The search covers 13 crystals of space group Pm that contain phosphorus. The goal is an estimated Vickers hardness of 4.33 GPa, within 0.20 GPa. One by one, candidates get a PET-OMat-S calculation in UPET. Earlier calculations supply one number per candidate: its volume per atom. The table gives these numbers.

| candidate | volume per atom (Å³) |
|---|---|
| AlIn7Sb2P6 | 27.958 |
| Al5GaSb3As2P | 26.237 |
| Al2Ga4P3N3 | 15.660 |
| Ga4SbAs2P | 24.573 |
| In4SbAs2P | 30.489 |
| Al3In5Sb6AsP | 31.679 |
| Al4GaInB2P8 | 18.866 |
| AlGa2InAsP3 | 22.900 |
| Al3In5Sb6P2 | 31.209 |
| Al4SbAs2P | 24.336 |
| In6SbAsP4 | 28.503 |
| In4Sb2AsP | 32.260 |
| Ga3In3SbAs4P | 27.169 |

Earlier results for crystals of space group Pm that contain phosphorus show a pattern. Those with a larger volume per atom mostly have a lower estimated Vickers hardness. This guides the choice of the next candidate. First up is In4Sb2AsP, with an estimated Vickers hardness of 3.51 GPa. To bring the value up, we need a smaller volume per atom. In4SbAs2P has 30.489 Å³ and gives 3.55 GPa. Too low. AlIn7Sb2P6 has a smaller volume per atom, namely 27.958 Å³, so it comes next. It gives 4.10 GPa. Draw a straight line through the last two points. It reaches the target at a volume per atom of roughly 26.900 Å³. Ga3In3SbAs4P, at 27.169 Å³, is the closest match left. It gives 4.36 GPa. So the search has found its crystal. It took four runs.